# Finding the strain along the line at right angles to a shortest lattice vector under uniaxial stress that gives GeSb2Te3Se (single layer) a target film height

You vary the strain along the line at right angles to a shortest lattice vector under uniaxial stress for GeSb2Te3Se (single layer) until its film height comes to 10.76 Å within 0.01 Å. The calculations run in VASP 6.6.1 with PBEsol. You can run the calculation only at 0, +1.2, +2.4 and +3.6 %.

At 0 %, the first calculation yields 10.85 Å.

The first value is too high, and the setting behind it already lies at the edge of the range. The remaining candidates all lie on one side, and +1.2 % comes next. It yields 10.81 Å.

A linear estimate from the last two runs points to about +2.7 %. You take the closest setting, +2.4 %, and get 10.77 Å.

That meets the target within the tolerance. The search ends here, after three runs.